**Finding the biaxial strain in the (110) plane at which MnNi3 (Cu3Au type) reaches a target density**

We determine at what biaxial strain in the (110) plane the density of MnNi3 (Cu3Au type) comes to 9.09 g/cm³ within a tolerance of 0.02 g/cm³. The calculations are carried out with LDA in VASP. The setup permits computations at -1.6, -0.8, 0, +0.8 and +1.6 %, and no further settings are included in the series.

The search opens with a run at -1.6 %, which gives 9.47 g/cm³. As the current result is too high and stretching a crystal usually lowers its density, the search continues on the side this indicates, with -0.8 %. That run gives 9.38 g/cm³. A straight line through the last two runs reaches the target at about +1.78 %. The nearest available setting is +1.6 %, and there the calculation gives 9.10 g/cm³. Since this falls inside the tolerance, the search ends, after three runs in total.